This search looks for the biaxial strain in the (0001) plane that brings the density of Co2Cu3 (R-3m) to 8.826 g/cm³, with a tolerance of 0.009 g/cm³, using MEAM calculations run in LAMMPS. Only the settings -0.5, 0, +0.5 and +1 % were available for the runs.

A first calculation at +0.5 % gives a value of 8.763 g/cm³. Because stretching a crystal usually lowers its density, a result that is too low tells us which side of the range to try next. We therefore choose -0.5 % and obtain 8.855 g/cm³.

From a straight line through the latest two values, the target falls at roughly -0.18 %. Running the nearest setting, 0 %, gives 8.808 g/cm³. The target of 8.826 g/cm³ lies between the results for -0.5 % and 0 %. These are neighbouring settings, and neither is within the tolerance, so the search stops without a match. Of the two, 0 % is closer, at 8.808 g/cm³. Drawing a straight line between the results, the target would be reached at about -0.19 %.